For Ti2GeC (P6_3/mmc), the aim is to locate the strain along [0001] under uniaxial stress at which the uniaxial stress equals -1.6 GPa within 0.3 GPa. The runs below were done with RPBE in VASP. Calculations for this entry are available only at -1.5, -0.75, +0.75 and +1.5 %.

The first run, at +1.5 %, gives 3.3 GPa. Given that more stretching needs more tensile stress, a result that is too high calls for a move toward +0.75 %. The run there gives 1.7 GPa. A linear estimate from the last two results puts the target near -0.80 %, so the next run is at -0.75 %, the closest setting available, and gives -1.8 GPa. This result lies within the tolerance, and the search ends.